Finding the pressure at which TaAsF8 (Cmmm) reaches a target minimum direct gap

Calculations with HSE06@PBE in GPAW were used to determine the pressure at which TaAsF8 (Cmmm) attains a minimum direct gap of 4.41 eV, within 0.01 eV. Each structure had been relaxed with PBE+D3(BJ) before the present calculations. Only the settings 0, 0.5, 1, 1.5 and 2 GPa are accessible in the present set of runs.

Starting from 0 GPa, we obtain 4.55 eV. 1 GPa was tried next, because the first run, made at the end of the range of settings, gave a value that was too high and left candidates on one side only. It gave 4.49 eV. At 2 GPa, the setting closest to the linear estimate of 2.33 GPa, the result is 4.41 eV. This lies within the tolerance, and the search for 4.41 eV ended after three runs.